## Finding the biaxial strain in the (100) plane that gives Ga5In3TeSe7 (Cm) a target density

At which biaxial strain in the (100) plane does the density of Ga5In3TeSe7 (Cm) come to 5.03 g/cm³, within 0.01 g/cm³? To answer this, MACE-MPA-0+D3(BJ) calculations are run in MACE 0.3.16 at several settings. Only the settings 0, +0.8, +1.6 and +2.4 % can be computed.

Starting at 0 %, the calculation returns 5.20 g/cm³. Because stretching a crystal usually lowers its density, and the value so far is too high, the workflow moves to +1.6 %. This run gives 5.08 g/cm³.

From the last two runs, a linear estimate puts the target at about +2.27 %. The run is made at +2.4 %, the nearest available setting, and gives 5.03 g/cm³. This result is within the tolerance, so the search ends here.

For reference, the following table gives each run in sequence, as it was performed.

| strain (%) | density (g/cm³) |
|---|---|
| 0 | 5.20 |
| 1.6 | 5.08 |
| 2.4 | 5.03 |